At what pressure does the density of states near the Fermi level of MnCoAs2 (Pmn2_1) come to 0.742 states/eV per atom, within 0.005 states/eV per atom? This is settled by calculations with PBE in GPAW. Calculations are available only at 0, 4, 8, 12 and 16 GPa.

At 0 GPa, the first run yields 0.831 states/eV per atom. The first run, at the extreme end of the available settings, gives a value above the target, so only the settings on one side remain. The next is 8 GPa, which gives 0.765 states/eV per atom. A linear estimate from the last two runs puts the target near 10.8 GPa. The closest setting available is 12 GPa, which gives 0.744 states/eV per atom. This falls within the tolerance, which concludes the search.